Which of 11 films with (11-20) faces has an ionisation energy of 5.033 eV, within 0.080 eV? We answer this one candidate at a time. Each calculation uses PW91 in GPAW 26.7.0. The crystal structures were relaxed beforehand with PBEsol. From earlier calculations we have the following band gaps.

\begin{tabular}{lrrr}
\hline
candidate & crystal structure & film & band gap (eV) \\
\hline
Si2GeC(11-20) & R3m & 3.5 Å & 0.8 \\
Ga2AsP(11-20) & R3m & 5.9 Å & 0.3 \\
AlGaO3(11-20) & R3c & 9.8 Å & 2.3 \\
Al2SbP(11-20) & R3m & 4.1 Å & 1.9 \\
GaInSbP(11-20) & R3m & 4.2 Å & 1.6 \\
AlInP2(11-20) & P3m1 & 18.0 Å & 1.3 \\
MgZnNF(11-20) & P-6m2 & 7.0 Å & 1.4 \\
GeTe(11-20) & R3m & 4.2 Å & 0.4 \\
ZnCdSe2(11-20) & P3m1 & 8.3 Å & 1.8 \\
SrCaF4(11-20) & R-3m & 7.9 Å & 5.6 \\
AlBN2(11-20) & P3m1 & 7.1 Å & 2.5 \\
\hline
\end{tabular}

Earlier results for films with (11-20) faces show a pattern. Those with a larger band gap mostly have a higher ionisation energy. This guides the choice.

1. The first calculation is for Al2SbP(11-20). It yields 5.397 eV.
2. Too high. The next candidate needs a smaller band gap. We take MgZnNF(11-20), at 1.4 eV. The result is 4.634 eV.
3. Draw a straight line through the last two points. It meets the target near a band gap of 1.7 eV. GaInSbP(11-20) is closest, at 1.6 eV, and yields 5.094 eV.

This matches the target of 5.033 eV. The crystal sought is found after three runs.